**Screening crystals of space group P1 for a specified band gap**

Aim: to find which of 16 crystals of space group P1 has a band gap of 4.1 eV, within 0.1 eV. The band gap is calculated with PBEsol in GPAW, one candidate at a time.

Below is the known mean atomic mass of every candidate.

<table>
<tr><th>candidate</th><th>mean atomic mass (u)</th></tr>
<tr><td>K4ZnCd3O6</td><td>46.79</td></tr>
<tr><td>GeSnTeS3</td><td>69.19</td></tr>
<tr><td>Mg4ZrSi2SnN8</td><td>29.71</td></tr>
<tr><td>TiGe3N4O2</td><td>35.38</td></tr>
<tr><td>ZrSiGe2O8</td><td>32.71</td></tr>
<tr><td>Si4Ge6SnPb</td><td>72.84</td></tr>
<tr><td>Pt2Te3Se</td><td>141.99</td></tr>
<tr><td>Na4ZrSnSe6</td><td>64.64</td></tr>
<tr><td>ZnCu2GeTeSe3</td><td>78.70</td></tr>
<tr><td>Mg3ZnHg2Se6</td><td>84.44</td></tr>
<tr><td>ZnGa2S4</td><td>47.58</td></tr>
<tr><td>Ge2Se3S</td><td>69.04</td></tr>
<tr><td>YSc2AlN4</td><td>32.73</td></tr>
<tr><td>Cu3SbS4</td><td>55.08</td></tr>
<tr><td>MgZnCd2Te3S</td><td>91.17</td></tr>
<tr><td>HfSiGe2N4O2</td><td>43.99</td></tr>
</table>

Within crystals of space group P1, the mean atomic mass and the band gap have so far tended to move in opposite directions, those with a higher mean atomic mass mostly having a smaller band gap. This informs the selection.

1. The first candidate is Mg3ZnHg2Se6, and its band gap comes out at 1.0 eV.
2. Since the value lies below the target, ZrSiGe2O8 is chosen for its lower mean atomic mass of 32.71 u. Its result is 4.1 eV.

That identifies the crystal in question, and the search stops here.